Aim: to find the strain along [001] under uniaxial stress at which the volume per atom of B2AsN (P-4m2) reaches 9.53 Å³, within 0.01 Å³. Method: PBEsol calculations in GPAW. Only the settings -1.6, -0.8, 0, +0.8 and +1.6 % are available for the calculations.

An initial run at 0 % returns 9.44 Å³. The current result is too low. It is known that stretching a crystal usually gives it more volume, so the search moves to +0.8 %, where the value is 9.48 Å³. Drawing a straight line through the two latest results puts the target near +1.80 %, so the next run is at +1.6 %. It gives 9.53 Å³. With this result inside the tolerance, the search is concluded.